This search concerned the biaxial strain in the (0001) plane needed for Sc3GaO6 (R3) to reach an effective electron mass of 1.747 mₑ, within 0.010 mₑ. The effective electron mass was calculated with r2SCAN, using VASP. Only the settings -2, -1, 0, +1 and +2 % were available for the runs.

At 0 %, the first run gave 1.890 mₑ. The value lay above the target, but one run did not indicate the direction of change. A second run at +1 % gave 1.960 mₑ. A linear estimate from the last two runs put the target at about -2.0 %, so the next run was made at the nearest available setting, -2 %. It gave 1.750 mₑ. This met the target within the tolerance, which concluded the search.

All runs described above are listed below in the order in which they were carried out.

```
strain (%)  electron mass (mₑ)
0                        1.890
1                        1.960
-2                       1.750
```